Calculations with MACE-MPA-0 in MACE 0.3.16 were used to find the strain along [100] under uniaxial stress at which the volume per atom of CdZnS2 (P-4m2) is 22.597 Å³, within 0.020 Å³. Only -4.5, -3, -1.5 and 0 % can be run, and nothing in between.

First run, at −3 %: 22.754 Å³. The last value is too high, and stretching a crystal usually gives it more volume. The next setting is therefore −4.5 %, with a result of 22.596 Å³. That is within the tolerance of the target, so the search stops here after two runs. For exactly 22.597 Å³, interpolation between the runs gives about −4.49 %.